The 14 crystals that contain tantalum considered here are calculated one at a time with MACE-MPA-0 in MACE 0.3.16, until one gives a formation energy of −0.6405 eV/atom within 0.1000 eV/atom.

The table below lists the mean nearest-neighbour distance for each candidate, taken from earlier calculations.

| candidate | structure | mean nearest-neighbour distance (Å) |
|---|---|---|
| K2TaNbSe6 | Pmm2 | 2.660 |
| TaNbS5 | Immm | 2.396 |
| Ta2Co | I4/mcm | 2.580 |
| Ta3Co5Rh2Ru2 | Pmm2 | 2.649 |
| ZrTaSi2 | R-3m | 2.595 |
| Ca2TaInO6 | I4/m | 2.105 |
| Mg2ScTaO6 | Fm-3m | 2.154 |
| Ba3Ti2TaO9 | P4/mmm | 2.172 |
| TaNb2N3 | Amm2 | 2.219 |
| Ta3WC4 | Pm-3m | 2.222 |
| ZrTa5Ge3C3 | P3m1 | 2.219 |
| TaWSi2Ge2 | Amm2 | 2.672 |
| Ta6AlSiC4 | P-6m2 | 2.280 |
| Ta2CuW | P4/mmm | 2.759 |

For crystals that contain tantalum, earlier calculations indicate that the formation energy is mostly higher where the mean nearest-neighbour distance is larger. The selection of candidates follows this trend.

TaNb2N3 is taken first. Its formation energy is −1.0910 eV/atom. With the result below the target, Ta6AlSiC4 follows, having a mean nearest-neighbour distance of 2.280 Å, which is larger. Its result is −0.5884 eV/atom. That result is within the tolerance, and this crystal is therefore the one sought.